Among 13 crystals that contain aluminium, a crystal with a volume per atom of 23.133 Å³, to within 0.700 Å³, was sought. Candidates were calculated one after another with PET-MAD-S 1.6+D3(BJ), using UPET 0.3.1.

The table below gives the known mean atomic mass of each candidate.

```
candidate    structure  mean atomic mass (u)
GaAlN2          P4/mmm                 31.18
Al5Sb2P3           R3m                 47.14
Al2GaN3           P3m1                 27.62
Al2B3Sb5         I-4m2                 69.52
AlIn3SbAsP2       Pmm2                 78.76
Al2GaInS6           R3                 43.09
Ga3AlN4             Cm                 36.52
Al3InO6             R3                 29.18
AlB3P2N2        P2_1/m                 18.67
Al2B2SbAsN2       Pmm2                 37.53
AlCl3             C2/m                 33.33
Al3Sb2As          Imm2                 66.56
AlBN2            P-4m2                 16.45
```

The choice of candidates was guided by earlier results for crystals that contain aluminium, in which the volume per atom was mostly larger where the mean atomic mass was higher. AlBN2 was calculated first, and its volume per atom was found to be 7.966 Å³. As the value fell short of the target, the next candidate was Al3Sb2As, whose mean atomic mass was higher at 66.56 u. The result was 26.774 Å³. Being too high, the result led to the choice of Al5Sb2P3, a crystal with a lower mean atomic mass of 47.14 u, which yielded 23.506 Å³. This crystal satisfied the requirement of 23.133 Å³, and the search closed after three runs.